To find out at which biaxial strain in the (0001) plane the in-plane stress of WMoSe4 (P-6m2) equals −4.10 GPa to within 0.40 GPa, a series of PBE+D3(BJ) calculations was run in VASP 6.6.1. Only the settings -1.6, -0.8, +0.8 and +1.6 % were available for the runs.

Starting at −0.8 %, the calculation returns −1.87 GPa. Physics gives a clear hint here: more stretching needs more tensile stress. With the value too high, the next setting to try was −1.6 %, and it produced −3.87 GPa. This value is sufficiently close to the target, and so no further runs were needed.